## Finding the share of B replaced by Si at which AlBAs2 (P-4m2) reaches a target maximum gap near the Fermi level

The maximum gap near the Fermi level of AlBAs2 (P-4m2) should come to 0.887 eV, within 0.003 eV. Calculations in the unnamed plane-wave code with r2SCAN+rVV10 show at which share of B replaced by Si this happens. Runs are possible only at 0, 6.25, 12.5 and 25 %.

A run at 25 % opens the search with 0.790 eV. The opening run takes an extreme setting. Its value comes out too low, so only the settings on one side stay in play. Next is 12.5 %, which gives 0.887 eV. That is within the tolerance. The search ends after two runs.